At which share of Ca replaced by Mg does the Debye temperature of CaCN2 (R-3m) come to 492.2 K, within 2.0 K? Calculations with PBEsol in VASP 6.6.1 are used to answer this. No runs can be made at settings other than 0, 33.3, 66.7 and 100 %.

Starting at 66.7 %, the result is 487.2 K.

The result lies below the target. With only one run the trend is unknown, so 100 % is tried next and gives 492.1 K.

This run is within the tolerance. No further settings are tried.